We seek the biaxial strain in the (001) plane at which AlAgSeS (I2_12_12_1) has a mean nearest-neighbour distance of 2.3487 Å, to within 0.0007 Å, and determine it with PBEsol calculations in GPAW 26.7.0. For this question the available settings are -3, -2, -1 and 0 %, and the answer must be drawn from among them.

At 0 %, the starting point, the result is 2.3631 Å. It helps here to recall that stretching a crystal usually moves its atoms apart. The value obtained so far is too high, so the next run uses −1 %, on the side this indicates, and yields 2.3580 Å.

A linear estimate from the last two runs places the target near −2.8 %. We take the nearest available setting, −3 %, and obtain 2.3485 Å. The result meets the target of 2.3487 Å within the tolerance, which ends the search after three runs.